## Finding the biaxial strain in the (100) plane that gives ZrHf3O8 (Pmm2) a target mean nearest-neighbour distance

For ZrHf3O8 (Pmm2), the mean nearest-neighbour distance should come to 2.0442 Å, within 0.0005 Å. Calculations with PET-OMAD-S+D3(BJ) in UPET determine the biaxial strain in the (100) plane needed. Calculations are available only at the following settings: 0, +0.75, +1.5 and +2.25 %.

The first run, at 0 %, gives 2.0537 Å. Starting at an extreme setting gave a value above the target. The remaining candidates therefore all lie on one side, and +0.75 % is tried next. The result is 2.0505 Å. The last two runs, joined by a straight line, point to about +2.23 %. The run at +2.25 %, the nearest setting, gives 2.0442 Å. That falls within the tolerance, which ends the search. It took three runs in total.